Calculations with Stillinger-Weber in LAMMPS are used to find at which share of Mo replaced by W the lattice parameter a of MoSe2 (single layer) comes to 3.299 Å, within 0.001 Å. Runs could be performed at 0, 25, 50, 75 and 100 % and at no other settings.

To begin with, a run at 25 % gives 3.306 Å. With the result too high and no direction yet known, a second run is made at 75 %, giving 3.294 Å. Drawing a straight line through the last two results puts the target near 54 %, so the next run is at 50 %, the closest setting available. It gives 3.299 Å. The result falls within the tolerance, which concluded the search.

For reference, the following table gathers every run described above in the sequence in which it was made.

| share replaced (%) | a (Å) |
|---|---|
| 25 | 3.306 |
| 75 | 3.294 |
| 50 | 3.299 |